We search for the pressure that brings the lattice parameter a of H4SeC7 (Pbca) to 6.18 Å within 0.01 Å, using r2SCAN+rVV10 in the unnamed plane-wave code. The setup permits calculations at 0, 1, 2 and 4 GPa and at no other settings.

At 0 GPa, the first run yields 6.37 Å. The current result is too high, and pressure usually shortens the lattice parameters. The search therefore tries 1 GPa next and obtains 6.29 Å. A linear estimate from the last two results points to roughly 2.4 GPa, so the next run goes to 2 GPa, the closest available setting, and returns 6.25 Å. The linear estimate from the last two runs puts the target near 3.8 GPa. We run the closest setting, 4 GPa, and get 6.18 Å. The result lies within the tolerance, which ends the search after four runs.